**Determination of the biaxial strain in its plane required for a target film height in SrZrTe6 (single layer)**

For SrZrTe6 (single layer), the biaxial strain in its plane required to bring the film height to 9.183 Å, within 0.006 Å, was established by a series of PBEsol calculations with GPAW. The available settings are restricted to -0.75, 0, +0.75 and +1.5 %.

A first run at +0.75 % gave 9.105 Å. A second run at 0 % was made to determine the direction, since the first value was too low. It yielded 9.146 Å. The target is reached at about −0.68 % according to a straight line through the last two results. At −0.75 %, the closest available setting, 9.187 Å was found. Agreement within the tolerance was thereby reached after three runs, and the search was ended.